For AlGaAsN (P3m1), the question is which biaxial strain in the (0001) plane gives a density of 4.858 g/cm³, within 0.010 g/cm³. Calculations with PET-OMAD-S, run in UPET 0.3.1, are used to answer it. The data set covers the settings -3, -2, -1 and 0 % and no others.

The first run, at 0 %, gives 4.799 g/cm³. The value so far is too low. Since stretching a crystal usually lowers its density, the next setting to try is -2 %, which gives 4.925 g/cm³. From the last two runs, a linear estimate places the target at roughly -0.9 %. The next run is at -1 %, the closest available setting, and yields 4.859 g/cm³. This is within the tolerance, so the search ends here.